The strain normal to the plane of AlPt3 (Cu3Au type) was calculated with LAMMPS at the MEAM level for several values of the biaxial strain in the (111) plane, until a value of 1.0 % was reached within 0.2 %. The available settings are restricted to -2, -1, +1 and +2 %.

The first calculation, performed at -2 %, yielded 2.3 %. The value obtained so far was too high. Since a crystal that is stretched in a plane usually gets thinner across it, the search moved to -1 %, which gave 1.1 %. The deviation from the target of 1.0 % is smaller than the tolerance, and the search was stopped at this point.